Ca3SiO (Imma): setting the strain normal to the plane by biaxial strain in the (001) plane

For Ca3SiO (Imma), the question is which biaxial strain in the (001) plane gives a strain normal to the plane of -0.48 %, to within 0.10 %. It is answered with PBE calculations in VASP. Calculations are restricted to -2, -1, +1 and +2 %, with no values in between.

The search starts at -1 %, which gives 0.52 %. With the result too high and given that a crystal that is stretched in a plane usually gets thinner across it, the search moves to +2 %: -0.93 %.

A straight line through the last two runs reaches the target at about +1.1 %. The nearest available setting is +1 %, which gives -0.48 %. That meets the target of -0.48 % within the tolerance, and the search stops after three runs.